Which of 10 crystals of space group P3m1 reaches a band gap of 0.96 eV, within 0.05 eV? To answer this, I computed the band gap of one candidate at a time with PBEsol in Elk. All calculations start from structures that I relaxed previously with PBE. The candidates and their known mean atomic masses are shown in the table below.

| candidate | mean atomic mass (u) |
|---|---|
| Si3Sn | 50.7 |
| Al3As2P | 43.6 |
| CdZnS2 | 60.5 |
| Ga3As2P | 65.0 |
| HfTiTaN3 | 74.9 |
| TiTaC | 80.3 |
| In3As2P | 87.5 |
| Ga2CS | 45.9 |
| In2PN | 68.7 |
| LiCuCl2 | 35.3 |

For crystals of space group P3m1, previous results indicate that the band gap is mostly smaller when the mean atomic mass is higher. This guided my selection.

I started the search with TiTaC, whose band gap came out as 0.00 eV. With the result too low, I selected Si3Sn, which has a lower mean atomic mass of 50.7 u. It yielded 0.00 eV. Since the result is below the target, the next candidate was LiCuCl2, with a lower mean atomic mass of 35.3 u. This gave 1.33 eV. Drawing a straight line through the two most recent points, I expect the target at a mean atomic mass of roughly 39.6 u. I therefore calculated Al3As2P, whose mean atomic mass of 43.6 u is the closest left, and obtained 1.31 eV. With the result too high, I selected Ga2CS, which has a higher mean atomic mass of 45.9 u. It yielded 0.95 eV. This agrees with 0.96 eV within the tolerance, so no further candidates needed to be examined.